The aim is the strain along [0001] under uniaxial stress at which Ba2TaBiO6 (R-3) has a minimum direct gap of 2.637 eV, within 0.005 eV. Runs with PBE in FLEUR are used to find it. All calculations use crystal structures relaxed previously with PBEsol. The available settings are limited to -1, 0, +1 and +2 %.

The search starts at 0 %, which gives 2.577 eV. The first value falls short of the target. A run at +2 % is needed to show the direction and yields 2.638 eV.

The value is close enough to the target, so no further run is needed. The search took two runs. By interpolation, the value of exactly 2.637 eV corresponds to about +1.97 %.